For Nb2C (CdI2 type), I'm looking for the pressure that gives a density of 8.13 g/cm³ ± 0.02 g/cm³, using PBEsol in VASP. The settings we could run are 0, 3, 6 and 12 GPa. Nothing in between was computed.

At 0 GPa the result is 7.94 g/cm³.

Pressure raises the density. Given that the value is too low, 6 GPa is the sensible next setting, and it gives 8.13 g/cm³. Good enough. The search ends here, after two runs in total.